## A search by defect formation energy among oxygen vacancies

Which of these 12 oxygen vacancies has a defect formation energy of 6.13 eV, within 0.20 eV? Each candidate is calculated in turn, with r2SCAN in VASP 6.6.1.

The table lists the maximum shift of a host atom of each candidate. The values come from earlier calculations.

| candidate | crystal structure | defect | max. shift of a host atom (Å) |
|---|---|---|---|
| NaLaW2O8 | I-4 | O vacancy (site 1 of 2), cell of 23 atoms | 0.18 |
| HfTiO4 | Pmc2_1 | O vacancy (next to 2 Ti), cell of 23 atoms | 0.19 |
| MgZn2Cd3O6 | P3m1 | O vacancy (site 4 of 6), cell of 35 atoms | 0.52 |
| Mg4HfTiO8 | P222_1 | O vacancy (site 2 of 4), cell of 27 atoms | 0.05 |
| Hf5N5O2 | C2/m | O vacancy, cell of 35 atoms | 0.10 |
| Ag5Pb2O6 | P-31m | O vacancy, cell of 25 atoms | 0.52 |
| RbNbO3 | Amm2 | O vacancy (next to 1 Nb), cell of 29 atoms | 0.50 |
| Li2SiO3 | Cmc2_1 | O vacancy (4-fold site), cell of 35 atoms | 0.30 |
| SiO2 | C2 | O vacancy (site 7 of 8), cell of 23 atoms | 0.38 |
| Hf2SiSnO8 | Cmm2 | O vacancy (site 4 of 4), cell of 23 atoms | 0.41 |
| MgTiO3 | C2/m | O vacancy (site 2 of 3), cell of 29 atoms | 0.18 |
| Mg2ZnHgO4 | P4/mmm | O vacancy (next to 2 Hg and 4 Mg), cell of 31 atoms | 0.87 |

The choice rests on earlier results for oxygen vacancies. In these, the defect formation energy mostly falls as the maximum shift of a host atom rises.

The search begins with the O vacancy in SiO2, whose defect formation energy is 1.50 eV. The last result is too low. So a crystal with a smaller maximum shift of a host atom is next: the O vacancy in Mg4HfTiO8, with 0.05 Å. It gives 6.94 eV. Linear estimate from the last two results: a maximum shift of a host atom of about 0.10 Å. The nearest remaining candidate is the O vacancy in Hf5N5O2 (0.10 Å). Result: 6.69 eV. Draw a straight line through the last two results. The target falls at a maximum shift of a host atom of roughly 0.21 Å. Next: the O vacancy in HfTiO4, with 0.19 Å. It gives 6.16 eV. That is close enough to 6.13 eV. This crystal is the answer.